The strain normal to the plane of Li2CN2 (I4/mmm) as a function of biaxial strain in the (001) plane

The task is to find the biaxial strain in the (001) plane at which Li2CN2 (I4/mmm) has a strain normal to the plane of 0.3 %, to within 0.1 %. The calculations use PBEsol in Quantum ESPRESSO. The calculations can be set up for the following settings and no others: -1, -0.5, +0.5 and +1 %.

Starting at +0.5 % gives -0.3 %. It is known that a crystal that is stretched in a plane usually gets thinner across it. The value so far is too low, so the next run uses -0.5 %, with a result of 0.3 %. The deviation from the target of 0.3 % is within the tolerance, so no further runs are needed.